### The share of S replaced by Te at which In2S3 (Imm2) attains a given lattice parameter a

The question is at which share of S replaced by Te the lattice parameter a of In2S3 (Imm2) reaches 7.458 Å, within 0.030 Å. Calculations with PBEsol in the unnamed code provide the answer. Calculations are available only at 0, 33.3, 50, 83.3 and 100 %, so the search is confined to these settings.

A first run at 100 % produces 7.546 Å. With the first run placed at one end of the range of settings and its result too high, the remaining candidates all lay on one side, and the following run, at 50 %, gave 7.215 Å. A linear estimate based on the two most recent runs places the target near 87 %, so the next calculation is made at 83.3 %, the closest available setting. It yields 7.464 Å. This is close enough to the target of 7.458 Å, and the search ended after three runs.